### Among crystals of the NiAs type, a crystal with a given longitudinal speed of sound

Here 10 crystals of the NiAs type are searched for a longitudinal speed of sound of 3.8 km/s, within 0.2 km/s, with one candidate at a time calculated by PET-OMAD-S in UPET 0.3.1. Earlier calculations provide the mean nearest-neighbour distance for every candidate, as collected in the following table.

```
candidate  mean nearest-neighbour distance (Å)
TaN                                       2.22
SrO                                       2.55
NiTe                                      2.62
ZrSi                                      2.73
AlAg                                      2.77
RhTe                                      2.72
SiSn                                      2.81
TiS                                       2.45
CdSe                                      2.83
TiO                                       2.14
```

Among crystals of the NiAs type, a larger mean nearest-neighbour distance has mostly gone with a lower longitudinal speed of sound in earlier results, and this guides the search.

For TiO, the first candidate, the result is 9.1 km/s. Since the result is too high, the next candidate has a larger mean nearest-neighbour distance. This is CdSe, at 2.83 Å, and it gives 3.5 km/s. The value falls short, so the choice falls on a smaller mean nearest-neighbour distance: SiSn (2.81 Å) yields 4.2 km/s. Taken together, the results so far and the rule guiding the search place the sought crystal at a mean nearest-neighbour distance between 2.81 Å and 2.83 Å. None of the candidates not yet computed falls in that range, so the search closes after three runs without a match. The nearest value came from CdSe, at 3.5 km/s.